**Adjusting share of In replaced by Al in InSb (zinc blende) until the band gap matches the target**

I am searching for the share of In replaced by Al that brings the band gap of InSb (zinc blende) to 1.354 eV, within 0.060 eV. Each run is an r2SCAN calculation in VASP. The settings open to me are 25, 50, 75 and 100 %, and nothing else.

At 50 % the result is 0.928 eV. That falls short of the target. I needed a second point to see the direction and took 25 %: 0.507 eV.

By a straight line through the last two results, the target lies at about 75 %. I ran the nearest setting, 75 %, and got 1.192 eV. The last step went the right way but not far enough, so I went further, to 100 %. It gives 1.490 eV. The search ends here. 1.354 eV lies between what 75 % and 100 % give, and there is nothing available between them. Both results are outside tolerance. Closest: 100 %, 1.490 eV. Linear estimate for the target: about 89 %.